At which pressure does the density of GeSn2 (P-3m1) equal 5.50 g/cm³, within 0.02 g/cm³? Calculations with PBE in VASP settle it. Settings are fixed in advance. They are 0, 1.5, 3 and 4.5 GPa, and runs are possible at these only.

The search starts at 0 GPa. The result is 5.31 g/cm³. So far the result is too low. Since pressure raises the density, the search moves to 3 GPa. That run gives 5.65 g/cm³.

The last two runs suggest, on a straight line, a setting of about 1.7 GPa. The nearest available one is 1.5 GPa. At 1.5 GPa, the value is 5.49 g/cm³. The target is met. The search ends here, after three runs.

Below is the full list of runs. The rows follow the order of the calculations.

```
pressure (GPa)  density (g/cm³)
0                          5.31
3                          5.65
1.5                        5.49
```